### Tuning the ionisation energy of BiSb5Te9 (single layer) by strain along the line at right angles to a shortest lattice vector under uniaxial stress

Calculations with PBE, run in GPAW 26.7.0, were set up to find the strain along the line at right angles to a shortest lattice vector under uniaxial stress at which the ionisation energy of BiSb5Te9 (single layer) reached 5.100 eV, give or take 0.005 eV. Only a fixed set of settings was available for the simulations: -2, -1, 0, +1 and +2 %.

A first calculation at +2 % yielded 5.117 eV.

An extreme setting opened the search and produced a value above the target. The next step therefore went the only way left, to +1 %, where the result was 5.102 eV. The value was within the tolerance of the target, which ended the search after two runs.